At what strain along [1-100] under uniaxial stress is the mean nearest-neighbour distance of Na2HfMoO6 (R3) equal to 2.0208 Å, within 0.0002 Å? PBEsol calculations in VASP 6.6.1 give the answer. The search is limited to 0, +0.5, +1 and +1.5 %, as runs at other settings are not possible.

Starting at 0 % gives 2.0185 Å.

So far the result is too low. Because stretching a crystal usually moves its atoms apart, the search moves to +0.5 %, which gives 2.0204 Å.

The last step moved toward the target but fell short. A run further on, at +1.5 %, gives 2.0278 Å.

Since the target falls between +0.5 % and +1.5 %, a run at +1 % follows. It gives 2.0213 Å.

The search ends without a match. The target of 2.0208 Å falls between the results for +0.5 % and +1 %, which are adjacent settings, and both miss the tolerance. +0.5 % comes closest at 2.0204 Å. Linear interpolation puts the target near +0.72 %.